The aim is to find the share of Sn replaced by Ge at which YMn6Sn6 (P6/mmm) has a maximum atomic spin moment of 2.22 μB, within 0.02 μB. Method: PBE in SIESTA. The search is limited to 0, 16.7, 66.7, 83.3 and 100 %, as runs at other settings are not possible.

First run: 100 %, result 2.16 μB. Starting at the extreme setting left a value that is too low. Every remaining setting lies on one side. The next run uses 66.7 % and gives 2.30 μB. A straight line through the last two runs reaches the target at about 86 %. The nearest available setting is 83.3 %, which gives 2.21 μB. The result lies within the tolerance, so no further run is needed.